Among 11 crystals that contain sodium, which one has a Debye temperature close to 478 K? We accept anything within 20 K. Each run is a MACE-MPA-0 calculation in MACE. Here is the volume per atom of each candidate. We know these from earlier calculations.

```
candidate          volume per atom (Å³)
Cs2Na2SiO4 (P-1)                  19.36
NaLaSn2O6 (Pmm2)                  13.62
Na5InSe2S2 (P2_1)                 25.76
NaW2S4 (P2/m)                     19.08
NaLaRu2O6 (Amm2)                  12.06
Na4ZnAsP (R3m)                    25.98
Na3NbH6O7 (R3)                    10.50
KNaTaNbO6 (Pmmm)                  12.98
NaGa6Pd (P4/mmm)                  19.90
Na2Al3AgO6 (C2/c)                 10.27
NaGdGa6 (P4/mmm)                  19.62
```

Here is a rule of thumb for crystals that contain sodium. When the volume per atom is larger, the Debye temperature is mostly lower. Earlier results support this, and we use it to choose.

Take Na2Al3AgO6 first. It gives 601 K.

Above target. We go to NaLaSn2O6, with its larger volume per atom of 13.62 Å³, and get 478 K.

This is close enough to 478 K. So this crystal is the one we wanted.